To find which of 10 crystals of space group P4/mmm reaches a density of 6.411 g/cm³ (within 0.300 g/cm³), candidates were run one by one with PBEsol in VASP. Each candidate's mean atomic mass is available beforehand, as listed here.

| candidate | mean atomic mass (u) |
|---|---|
| KYSe2 | 71.49 |
| LaBi | 173.94 |
| TiB | 29.34 |
| NbPb | 150.05 |
| BeAsI5 | 102.63 |
| CaSiH6 | 9.28 |
| AuSbBr4 | 106.39 |
| MoSnO5 | 42.09 |
| BAsCl6 | 37.30 |
| NaScI4 | 95.92 |

Within crystals of space group P4/mmm, the mean atomic mass and the density have tended to rise together: those with a higher mean atomic mass mostly have a higher density. This informs the choice. Starting with TiB gives a density of 4.716 g/cm³. Too low. Moving to a higher mean atomic mass, the next candidate is KYSe2 (71.49 u), which gives 4.485 g/cm³. Against expectation, KYSe2 lands further from the target. Mean atomic mass alone does not decide the outcome, and the search goes on. With the result too low, the search moves to BeAsI5, whose mean atomic mass is 102.63 u, a higher value. It yields 6.020 g/cm³. The next choice follows a straight line through the last two results, which reaches the target at a mean atomic mass near 110.56 u. Nearest remaining is AuSbBr4 (106.39 u), with 6.450 g/cm³. Target of 6.411 g/cm³ met. This crystal is the one the search was after.